Mean nearest-neighbour distance of Nb8Al2C3N3 (P-3m1) as a function of strain along [0001] under uniaxial stress

The question addressed here is at which strain along [0001] under uniaxial stress the mean nearest-neighbour distance of Nb8Al2C3N3 (P-3m1) comes to 2.2698 Å within 0.0006 Å. Calculations with PBE in VASP provide the answer. Runs can be carried out at 0, +0.75, +1.5 and +2.25 %, and at no other setting.

At 0 %, the initial run gives 2.2684 Å. The value obtained so far is too low. Since stretching a crystal usually moves its atoms apart, the next run uses +0.75 %, which gives 2.2713 Å. Between the neighbouring settings 0 % and +0.75 % the result passes the target of 2.2698 Å, yet neither value is within the tolerance. The best available approximation is 0 %, which gives 2.2684 Å. Linear interpolation places the target at roughly +0.36 %.